This section searches 8 crystals of space group C2/m for a minimum direct gap of 5.4 eV, with a tolerance of 0.2 eV. Each candidate is calculated in turn with HISS using the unnamed code. The mean nearest-neighbour distance of the candidates, as obtained in earlier calculations, is summarised in the following table.

```json
[
  {"candidate": "SnPb3S4", "mean nearest-neighbour distance (Å)": 2.9316},
  {"candidate": "Nb2O5", "mean nearest-neighbour distance (Å)": 1.8380},
  {"candidate": "AlGa2Au3O6", "mean nearest-neighbour distance (Å)": 1.9713},
  {"candidate": "Sc2Ga2InN5", "mean nearest-neighbour distance (Å)": 2.1347},
  {"candidate": "SnPb3Se4", "mean nearest-neighbour distance (Å)": 3.0359},
  {"candidate": "Y2Sc2InN5", "mean nearest-neighbour distance (Å)": 2.2630},
  {"candidate": "Y2C3N6", "mean nearest-neighbour distance (Å)": 1.4128},
  {"candidate": "AlGa2Cu3O6", "mean nearest-neighbour distance (Å)": 1.8755}
]
```

For crystals of space group C2/m, earlier results indicate that the mean nearest-neighbour distance and the minimum direct gap mostly move in opposite directions: a larger mean nearest-neighbour distance tends to accompany a smaller value of minimum direct gap. The choice of candidates follows this. The first candidate is Sc2Ga2InN5, with a minimum direct gap of 4.0 eV. The result lies below the target. The search therefore moves to Nb2O5, whose mean nearest-neighbour distance is smaller at 1.8380 Å, and obtains 5.3 eV. This crystal matches the target 5.4 eV, so the search stops here after two runs.